### Among crystals of space group Pmmm, a crystal with the wanted maximum atomic spin moment

We search 10 crystals of space group Pmmm for a maximum atomic spin moment of 1.8 μB, within 0.1 μB, and calculate the maximum atomic spin moment for one candidate at a time with PBE in VASP 6.6.1.

From earlier calculations, I already know the mean nearest-neighbour distance of every candidate:

| candidate | mean nearest-neighbour distance (Å) |
|---|---|
| Co2NiPt | 2.47 |
| NbV2WO8 | 1.98 |
| MgCoO2 | 2.10 |
| TaNbVMoS8 | 2.39 |
| SrFeSO | 2.28 |
| Fe2CoPd | 2.54 |
| Fe2CoPt | 2.54 |
| Fe2CoNi | 2.51 |
| FeNiPdRh | 2.62 |
| Mn2Fe4CoNi | 2.46 |

The choice follows a trend from earlier results. In crystals of space group Pmmm, the maximum atomic spin moment is mostly larger when the mean nearest-neighbour distance is larger.

We begin the search with Fe2CoNi. Its maximum atomic spin moment comes out as 2.6 μB. Since the last value is too high, the next candidate is SrFeSO, with a smaller mean nearest-neighbour distance of 2.28 Å. We obtain 2.9 μB. With SrFeSO, the result moves the wrong way, contrary to the rule of thumb. This shows that more than the mean nearest-neighbour distance matters, so we keep searching. Since the last value is too high, the next candidate is NbV2WO8, with a smaller mean nearest-neighbour distance of 1.98 Å. We obtain 1.7 μB. The result falls within the tolerance, so this is the crystal the search is after.